At what biaxial strain in the (001) plane does the band gap of ZnAl2O4 (spinel) reach 4.101 eV, to within 0.020 eV? We answer this with calculations using revPBE in SIESTA. The setting cannot be varied freely here, because results can be obtained at -3, -1.5, 0, +1.5 and +3 % and at no other values.

At 0 %, the starting point, the result is 3.917 eV.

The value is below the target. Since one run alone does not show the direction, we try +3 % next and obtain 3.698 eV.

From a linear estimate through the last two runs, the target should lie near -2.5 %. The closest setting on offer is -3 %, which gives 4.098 eV.

The result lies within the tolerance, and the search for 4.101 eV is complete after three runs.